SrPt2 (cubic Laves): the share of Pt replaced by Pd that gives a lattice parameter a of 7.8554 Å within 0.0020 Å is sought. Each run uses r2SCAN in VASP. Only 0, 25, 50, 75 and 100 % are open for calculation.

The starting run, at 50 %, yields 7.8459 Å. The value is below target. To find the direction, a second run at 0 % gives 7.8280 Å. Drawing a line through the last two results gives about 77 %. At 75 % the result is 7.8551 Å. This result is close enough to 7.8554 Å, and the search ends.